Finding the strain along [111] under uniaxial stress that gives InP (zinc blende) the wanted density

I looked for the strain along [111] under uniaxial stress that brings the density of InP (zinc blende) to 4.807 g/cm³, within 0.005 g/cm³, using PBEsol in ABINIT 10.8.3. The calculations can only be done at -2, -1, 0, +1 and +2 %. Any answer has to come from that set.

I started at -1 % and got 4.785 g/cm³. The current value is too low, and stretching a crystal usually lowers its density. That makes -2 % the sensible next step. It gave 4.810 g/cm³. That sits within the tolerance of the target, so no further runs are needed. Total: two runs. Interpolated between the runs, the setting for exactly 4.807 g/cm³ is about -1.88 %.